A search was made for the share of Mg replaced by Cd that brought the volume per atom of MgTe (R3m) to 33.8 Å³, within 0.1 Å³, using calculations with HSE06 in the unnamed plane-wave code. The calculations were restricted to 0, 16.7, 66.7, 83.3 and 100 %, and no other settings were available.

At 83.3 %, the initial calculation yielded 35.1 Å³.

The result exceeded the target. With only one run, the direction of change was not yet known, so a further run was made at 66.7 %, which gave 34.8 Å³.

The last two results, joined by a straight line, pointed to roughly 11 %. Since 16.7 % was the nearest available setting, the run was made there, giving 34.0 Å³.

Drawing a straight line through the two most recent results gave an estimate of about 4 %. At 0 %, the nearest setting available, the value was 33.8 Å³.

The search was completed at 0 %, where the value of 33.8 Å³ met the target.